### Search among crystals of two elements for a crystal with a given elastic constant C13

Among 15 crystals of two elements, a crystal with an elastic constant C13 of 82 GPa, within 5 GPa, was sought. Candidates were calculated one after another using PBE in VASP. For each candidate, volume per atom was available from earlier calculations and is shown here.

| candidate | structure | volume per atom (Å³) |
|---|---|---|
| SiC | R-3m | 11.091 |
| HfAl | P4/mmm | 18.841 |
| NbN | WC type | 10.928 |
| HfO2 | I4_1/amd | 14.143 |
| WO3 | P6/mmm | 15.396 |
| MnB2 | P6/mmm | 7.542 |
| SiSn | R-3m | 27.794 |
| SrAu2 | P6/mmm | 26.185 |
| CdC6 | P6/mmm | 18.867 |
| MoC | WC type | 10.417 |
| SiGe2 | P3m1 | 22.537 |
| Y2O3 | R-3c | 14.767 |
| SrC2 | I4/mmm | 19.347 |
| GeTe | R3m | 28.151 |
| In2O3 | P-3m1 | 12.996 |

Candidates were picked using a trend seen in earlier results for crystals of two elements, where those with a larger volume per atom mostly showed a lower elastic constant C13.

The first calculation, for WO3, gave 31 GPa. Being too low, the value called for a crystal with a smaller volume per atom. MoC, at 10.417 Å³, was chosen and gave 163 GPa. The last two results, joined by a straight line, suggested a volume per atom of about 13.472 Å³. The next run was therefore for In2O3, at 12.996 Å³, and gave 94 GPa. A straight line through the last two results gave about 13.445 Å³ for the volume per atom at the target. The candidate left closest to this was HfO2, at 14.143 Å³, and it gave 139 GPa. The result for HfO2 moved away from the target, against the rule of thumb, so volume per atom was not all that counted. The search continued. Being too high, the value called for a crystal with a larger volume per atom. Y2O3, at 14.767 Å³, was chosen and gave 87 GPa. This crystal was accepted as the one sought, which ended the search.